This entry tracks a search over biaxial strain in its plane for WSeS (single layer). The target is a mean nearest-neighbour distance of 2.4424 Å within 0.0010 Å, and each run uses r2SCAN in GPAW. Runs can be done at -1.6, -0.8, 0, +0.8 and +1.6 % only.

A first run is made at 0 % and gives 2.4537 Å. Because stretching a crystal usually moves its atoms apart, a value that is too high means stepping toward -0.8 %. Result: 2.4481 Å.

Fitting a straight line to the last pair of runs points to about -1.61 %. At -1.6 %, the nearest setting on offer, the result is 2.4428 Å. That is within tolerance, so the search stops here.